Progress on finding the strain along [001] under uniaxial stress that gives Al5GaN6 (Cm) the wanted volume per atom

Our aim was to locate the strain along [001] under uniaxial stress at which Al5GaN6 (Cm) has a volume per atom of 10.76 Å³, allowing a deviation of 0.01 Å³, and we did this through a series of MACE-MPA-0 calculations in MACE. The calculations could only be carried out at -2.4, -1.6, -0.8 and 0 %, so the answer has to be read from these settings.

We began at 0 % and obtained 10.85 Å³.
Since stretching a crystal usually gives it more volume, and the value found so far was too high, the search shifted to -0.8 %, where the result was 10.81 Å³.
A linear estimate from the latest two points places the target at roughly -1.80 %, and the run at the nearest setting, -1.6 %, returned 10.76 Å³.
Since this is within the tolerance, the search was complete.